Among 9 crystals that contain nitrogen, a crystal with a minimum direct gap of 0.7 eV, within 0.1 eV, is sought. Candidates are calculated one after the other with r2SCAN in the unnamed code.

Below, the candidates are listed together with their volume per atom, known from earlier calculations.

```
candidate          volume per atom (Å³)
ZnGa2SiN4 (I-42m)                 10.78
YSc4GaN6 (C2)                     11.68
GaInBN3 (P3m1)                    10.91
Zn2GaPN4 (I-4)                    10.60
Ca6BiSbN2 (Fm-3m)                 23.04
GaInN2 (R-3m)                     10.98
Hf3Sn3P5N3 (P-6)                  23.45
YSc3Ga2N6 (P3m1)                  11.25
AlGaIn2N4 (P3m1)                  13.19
```

Earlier results for crystals that contain nitrogen show that those with a larger volume per atom mostly have a smaller minimum direct gap. This trend is used to guide the choice of candidates.

A first calculation was made for Zn2GaPN4, giving 3.4 eV.

Since the result was too high, Hf3Sn3P5N3 was chosen next for its larger volume per atom of 23.45 Å³. A value of 0.8 eV was obtained.

For Hf3Sn3P5N3, a value of 0.8 eV was found, which meets the target of 0.7 eV. The search took two runs.